# Search among crystals of three elements for a given band gap

Target: a band gap of 1.708 eV, within 0.070 eV, among 12 crystals of three elements. Each candidate is calculated in turn with RPBE in Quantum ESPRESSO 7.5. Relaxation of the structures was done earlier, with PBE, a different method. Each candidate's mean atomic mass is known from the start. The values are as follows.

\begin{tabular}{lr}
\hline
candidate & mean atomic mass (u) \\
\hline
BaTiO3 (cubic perovskite) & 46.64 \\
NbV3O10 (Amm2) & 28.98 \\
TiSi3O8 (C2/m) & 21.68 \\
TiMoSi2 (Pmc2\_1) & 50.00 \\
Al5As3P2 (R3m) & 42.16 \\
Mn5CuSe6 (R-3) & 67.67 \\
TiMnO3 (R-3) & 30.16 \\
PdPtSi2 (Pmc2\_1) & 89.42 \\
Sc3GaO6 (R3) & 30.06 \\
PdPtSi2 (P2\_1/m) & 89.42 \\
Zr2NCl (P-6m2) & 57.98 \\
AlIn2As3 (I-4m2) & 80.23 \\
\hline
\end{tabular}

Among crystals of three elements, a higher mean atomic mass has mostly gone with a smaller band gap in earlier results. The choice is guided by this.

The first candidate is Al5As3P2, with a band gap of 1.444 eV. Too low. Next comes TiMnO3, whose mean atomic mass is lower (30.16 u). Result: 1.106 eV. Against the rule of thumb, TiMnO3 moved the result away from the target. Clearly the mean atomic mass is not the only factor, and the search goes on. Since the last value falls short of the target, a candidate with a lower mean atomic mass is chosen. TiSi3O8 (21.68 u) gives 1.797 eV. Linear estimate: a mean atomic mass of about 22.77 u. Nearest remaining candidate: NbV3O10, at 28.98 u. Result: 1.668 eV. This crystal is the one sought, and the search ends.